# Picking a crystal with a given band gap from crystals of space group I-42d

The question here is which of 8 crystals of space group I-42d has a band gap of 3.5 eV, within 0.1 eV. We calculate the band gap for one candidate at a time with LDA in SIESTA 5.4.2.

We start from the formation energy of the candidates, which earlier calculations have already provided.

\begin{tabular}{lr}
\hline
candidate & formation energy (eV/atom) \\
\hline
CdSnAs2 & -0.0692 \\
NaAlS2 & -1.3716 \\
GaAgTe2 & -0.1365 \\
CdSiSb2 & 0.1254 \\
AlAgTe2 & -0.2383 \\
Si3Sn & 0.2663 \\
CdSiAs2 & -0.0918 \\
CdGeAs2 & -0.0268 \\
\hline
\end{tabular}

For crystals of space group I-42d, earlier results suggest that the formation energy and the band gap tend to move in opposite directions: a higher formation energy mostly means a smaller band gap. That guides which candidate to try. Our first calculation is for GaAgTe2. The result is 0.3 eV. Since that falls short, we go for a lower formation energy. NaAlS2, with a formation energy of -1.3716 eV/atom, gives 3.6 eV. This crystal meets the target of 3.5 eV within the tolerance, and the search ends.